Among 10 crystals of space group Pmmm, the goal is a mean nearest-neighbour distance of 2.3091 Å, within 0.0400 Å. Candidates are calculated individually with LDA using CP2K. The table below lists the mean atomic mass of each candidate, which is known in advance.

| candidate | mean atomic mass (u) |
|---|---|
| ZrAlB4 | 26.9 |
| AlIn3Sb4 | 107.3 |
| Mg3HgF8 | 35.5 |
| GaCdCu | 81.9 |
| Pb4TeSe2S | 143.3 |
| Sn2BrNF4 | 50.9 |
| Sc3GaN4 | 32.6 |
| Al7Co | 31.0 |
| Ge4TeSeS2 | 70.2 |
| Sn4TeSe2S | 99.1 |

Among crystals of space group Pmmm, the earlier results show a trend: a higher mean atomic mass mostly comes with a larger mean nearest-neighbour distance. This tells us where to look. Starting with Ge4TeSeS2, the calculated mean nearest-neighbour distance is 2.7292 Å. Too high, so the next choice is Al7Co, whose mean atomic mass is lower at 31.0 u. The result is 2.5973 Å. That is too high, so the next candidate should have a lower mean atomic mass: ZrAlB4, with 26.9 u. It gives 1.9634 Å. After three runs, the search ends without a match. Going by the results so far and the rule that guided the search, the crystal we want should have a mean atomic mass between 26.9 u and 31.0 u, but none of the candidates left untried falls in that range. The closest result was that of Al7Co, at 2.5973 Å.